Among 11 crystals that contain iridium, we looked for one with a density of 15.4 g/cm³, allowing 0.3 g/cm³, and evaluated the candidates one by one with LDA in GPAW.

For each candidate the mean atomic mass was known beforehand, as the table shows.

| candidate | mean atomic mass (u) |
|---|---|
| Rh3Ir (P-6m2) | 125.24 |
| IrSbS (P2_13) | 115.35 |
| Sc3Ag2Ir (P-3m1) | 90.47 |
| Mn6NiIrN2 (P4/mmm) | 60.86 |
| TaCoNiIr (Pmmm) | 122.70 |
| Al3NiIrRu (P3m1) | 72.15 |
| AlGaIr2 (P4/mmm) | 120.29 |
| Ir4Si3Ge (R3) | 115.72 |
| IrSbS (Pmn2_1) | 115.35 |
| NbCoIrRu (Pmmm) | 111.28 |
| CeIr3B (Pm-3m) | 145.52 |

For crystals that contain iridium, earlier results show a higher density mostly where the mean atomic mass is higher, so this trend guides the search.

The first candidate is IrSbS (P2_13), whose density comes out as 10.8 g/cm³.

Too low, so a higher mean atomic mass was needed next. CeIr3B, with a mean atomic mass of 145.52 u, yields 16.4 g/cm³.

The value is above the target, and the next candidate therefore has a lower mean atomic mass. For Rh3Ir, with 125.24 u, the result is 15.5 g/cm³.

With this the target of 15.4 g/cm³ is met within the tolerance, and this crystal is the answer.